This search looks for the pressure that gives NbSnPbC (P3m1) a mean nearest-neighbour distance of 2.3007 Å, with a tolerance of 0.0010 Å. All runs use PET-MAD-S 1.6 in UPET. The available settings are limited to 0, 1, 2 and 3 GPa.

A first calculation at 3 GPa yields 2.2876 Å. So far the value was too low. The next setting, 2 GPa, lies on the side indicated by the fact that pressure usually brings the atoms closer together. Its result was 2.2943 Å. A linear estimate from the last two results puts the target near 1.0 GPa. The closest setting is 1 GPa, which gives 2.3014 Å. This lies within the tolerance of the target, so the search ends.